Worked example: which pressure yields the wanted effective hole mass for ZnSnO2 (P4mm)

The task is to find the pressure that brings the effective hole mass of ZnSnO2 (P4mm) to 0.64 mₑ, within 0.04 mₑ. Each run is a calculation with r2SCAN+rVV10 in VASP. Only the settings 0, 1.5, 3 and 4.5 GPa are available for the calculations.

Start with a run at 0 GPa. This gives 1.49 mₑ. The first setting lies at the end of the range. Its value is too high. So the search continues on the one side that is left, with 3 GPa. This gives 0.64 mₑ. This is within the tolerance. The search ends here.